Finding the pressure at which GaSb (zinc blende) reaches a target density

Finding the pressure at which the density of GaSb (zinc blende) is 5.46 g/cm³, within 0.04 g/cm³, took several PBE calculations in the unnamed code, which I describe below. The settings open to us are -2, -1, 0, 0.3, 0.7, 1.5, 3, 5, 7.5 and 10 GPa, and no other values can be run.

The first setting was 0 GPa, with a result of 5.30 g/cm³.

Since the value was too low and pressure raises the density, the sensible next step was 0.7 GPa. It gave 5.38 g/cm³.

The last two runs, joined by a straight line, point to about 1.40 GPa. I ran the nearest setting available, 1.5 GPa, which came out at 5.47 g/cm³.

Since this lies within the tolerance, the search was complete after three runs.